## Searching crystals that contain zirconium for a target formation energy

Using VASP 6.6.1 at the PBEsol level, I search 13 crystals that contain zirconium for a formation energy of -1.541 eV/atom, with a tolerance of 0.100 eV/atom, calculating one candidate at a time.

The mean nearest-neighbour distance of each candidate is known from earlier calculations and is listed in the table below.

```
candidate     structure  mean nearest-neighbour distance (Å)
Zr3HfS8            Amm2                                 2.53
ZrO2           P4_2/mnm                                 2.10
Ca4Zr3HfTe12        P-1                                 2.91
Zr2HfNb2N5           Cm                                 2.19
ZrPb2O             Cmmm                                 2.60
ZrNbGe2            Immm                                 2.68
ZrHf3C2N2            Pm                                 2.27
BaZrHfPbO6          I-4                                 2.21
LiZr2BiO6            R3                                 2.09
ScZrC2             R-3m                                 2.32
ZrC           rock salt                                 2.34
Zr3Hf3Si2O16       F222                                 1.90
ZrCo6SiGe5        P-6m2                                 2.40
```

Earlier results for crystals that contain zirconium show that those with a larger mean nearest-neighbour distance mostly have a higher formation energy. I use this trend to guide the choice of the next candidate. A first calculation for ZrCo6SiGe5 yields -0.463 eV/atom. The value lies above the target, so I select ZrO2, with a smaller mean nearest-neighbour distance of 2.10 Å. I find -3.494 eV/atom. A straight line through the last two results puts the target at a mean nearest-neighbour distance of about 2.29 Å. Of the remaining candidates, ZrHf3C2N2 (2.27 Å) comes closest and gives -1.547 eV/atom. I therefore take this crystal as the one I was looking for, since its result meets the target within the tolerance. In total I made three runs.